Using VASP with PBE, we looked for the pressure at which Sc2InN3 (Immm) attains a lattice parameter c of 9.6534 Å, accepting results within 0.0050 Å. Runs are available at 0, 2, 4 and 6 GPa and at no other settings.

Beginning at 0 GPa, we find 9.6867 Å. The value so far is too high. Since pressure usually shortens the lattice parameters, the next run moved to 4 GPa, which gave 9.6186 Å.

The linear estimate based on the last two runs is about 2.0 GPa. Running at 2 GPa, the nearest setting on offer, gives 9.6517 Å. With 9.6517 Å at 2 GPa, the target of 9.6534 Å is met. The search took three runs.